# Tuning the Fermi velocity of Pt2Si (I4/mmm) by biaxial strain in the (001) plane

Pt2Si (I4/mmm): vary biaxial strain in the (001) plane until the Fermi velocity is 11.1 ×10⁵ m/s (tolerance 0.2 ×10⁵ m/s). Calculated with PBEsol using Quantum ESPRESSO 7.5. Runs are available only at -3, -1.5, 0, +1.5 and +3 %.

Initial setting -3 %, result 11.7 ×10⁵ m/s. Result of the first run is above the target. That run already sat at the limit of the range, so the search can only move one way. 0 % gives 10.5 ×10⁵ m/s. Estimate by straight line: -1.5 %. Next run at -1.5 %: 11.2 ×10⁵ m/s. This is within the tolerance around the target of 11.1 ×10⁵ m/s, so the search ends here after three runs.